Our aim is a transverse speed of sound of 1.982 km/s for CsBr (CsCl type), within 0.030 km/s. The setting to vary is the pressure, and each run is a PET-OMAD-S calculation in UPET. Runs can be done at 0, 2, 4 and 8 GPa, but not at any setting in between or beyond.

We start at 2 GPa and get 1.633 km/s. We are below the target, and with only one run we cannot say which way to go. Trying 4 GPa gives 1.780 km/s. A straight line through the last two runs reaches the target at about 6.7 GPa. The nearest available setting is 8 GPa, which gives 1.972 km/s. This result is close enough, so no further runs are needed.